### Screening films that contain aluminium by electron affinity

Here we search 10 films that contain aluminium for an electron affinity of 1.908 eV, to within 0.100 eV. Each candidate is calculated in turn with vdW-DF-C09, using SIESTA. For the record, PBEsol was used to relax the crystal structures before these values were calculated. Here is the band gap for each candidate, taken from earlier calculations.

| candidate | crystal structure | film | band gap (eV) |
|---|---|---|---|
| Al2Ga2P3Cl3(100) | C2 | 20.5 Å | 1.2 |
| Sc4AlN5(100) | I4/m | 13.9 Å | 0.4 |
| Li3Al2GaO6(010) | C2/m | 12.8 Å | 3.5 |
| Al2O3(0001) | R-3c | 13.0 Å | 5.0 |
| ScAlO3(11-20) | R3c | 7.6 Å | 3.7 |
| AlGa3AsP3(11-20) | R3m | 9.7 Å | 0.9 |
| AlGa2SbAs2(100) | Pmn2_1 | 8.2 Å | 0.9 |
| AlGa5N6(10-10) | P31m | 4.8 Å | 1.4 |
| AlB3PN3(010) | Cm | 5.6 Å | 1.6 |
| Al3Ga2AsP4(11-20) | R3m | 5.8 Å | 0.3 |

The choice is guided by a trend seen earlier for films that contain aluminium: those with a larger band gap tend to have a smaller electron affinity.

The search opens with AlGa3AsP3(11-20), and the result is 4.369 eV. The result is above the target. Moving to a larger band gap, we try Al2O3(0001) (5.0 eV), which gives 1.761 eV. Too low, so the next pick has a smaller band gap. That is ScAlO3(11-20), at 3.7 eV, and it comes out at 2.928 eV. The search ends without a match. Based on the results so far and the rule guiding the search, the wanted crystal should have a band gap between 3.7 eV and 5.0 eV, but none of the untried candidates falls in that range. The closest result was Al2O3(0001)'s, at 1.761 eV. This took three runs in total.